**Which biaxial strain in the (001) plane gives Al3SbAsP (Cm) the density we want?**

At which biaxial strain in the (001) plane does the density of Al3SbAsP (Cm) reach 3.33 g/cm³, to within 0.01 g/cm³? Calculations with SevenNet-l3i5 in SevenNet 0.13.0 can answer that. Here the choice is restricted: a run can be set up at 0, +1.5, +3 and +4.5 %, but nowhere else.

At 0 %, the starting point, the result is 3.44 g/cm³. The result so far is too high, and physics points the way: stretching a crystal usually lowers its density. Moving accordingly to +1.5 % gives 3.38 g/cm³.

A linear estimate puts the target at about +2.7 %. With +3 % as the closest available setting, the calculation returns 3.33 g/cm³. Close enough: the search is complete.